Share of Co replaced by Ni as a means of setting the density of Ti3Co3Si2Ge (P-6)

This study seeks the share of Co replaced by Ni that brings the density of Ti3Co3Si2Ge (P-6) to 6.148 g/cm³, within 0.008 g/cm³, by means of PBE calculations with VASP 6.6.1. The available runs are restricted to settings of 0, 33.3, 66.7 and 100 %.

The first run, at 66.7 %, gives 6.174 g/cm³. The value lies above the target. To establish the direction of change, a second run at 100 % is made, giving 6.133 g/cm³. Although 66.7 % and 100 % are neighbouring settings whose results enclose the target of 6.148 g/cm³, both remain outside the tolerance. The search therefore ends without a match. The closest result, 6.133 g/cm³, belongs to 100 %, and interpolation suggests that the target would be reached at about 88 %.